### Crystals of space group I-4 with a chosen band gap

This entry searches 12 crystals of space group I-4 for one with a band gap of 9.2 eV, within 0.3 eV. Each candidate is calculated in turn with mBJ in VASP. The crystal structures were relaxed with PBEsol before these calculations.

Each candidate's mean atomic mass is already available, as listed here.

```
candidate  mean atomic mass (u)
ZrHfGe2O8                  45.2
Hf2SiGeO8                  48.8
Si4GeC5                    24.5
BPO4                       17.6
LiZnPSe4                   59.9
AlPO4                      20.3
LiSiBO4                    15.7
Mg2SiSnN4                  31.4
AlGa4N5                    37.6
GeSnS4                     53.3
GaPO4                      27.4
GaNO4                      24.6
```

In earlier results for crystals of space group I-4, the ones with a higher mean atomic mass mostly had a smaller band gap. This serves as a guide for the search. The first crystal calculated is GaPO4. Its band gap is 7.9 eV. To bring the value up, a crystal with a lower mean atomic mass is needed. AlPO4, with a mean atomic mass of 20.3 u, gives 9.1 eV. That is close enough to 9.2 eV, which makes this the crystal the search was after.